Target minimum direct gap of YN (rock salt): scan in biaxial strain in the (111) plane

At which biaxial strain in the (111) plane does YN (rock salt) reach a minimum direct gap of 1.30 eV, within 0.01 eV? This is determined by calculations with RS-DDH in VASP 6.6.1. All structures had been relaxed beforehand using HSE06. The permitted settings are -1.5, -1, -0.5 and 0 %. No other values can be requested.

The search starts at -1.5 %, which gives 1.17 eV. Result of the first run, at an extreme setting: too low. Settings on one side are therefore excluded, and -1 % is run next. It gives 1.22 eV. A straight line through the last two runs reaches the target at about -0.20 %. The nearest available setting is 0 %, which gives 1.30 eV. This is within the tolerance, and the search ends.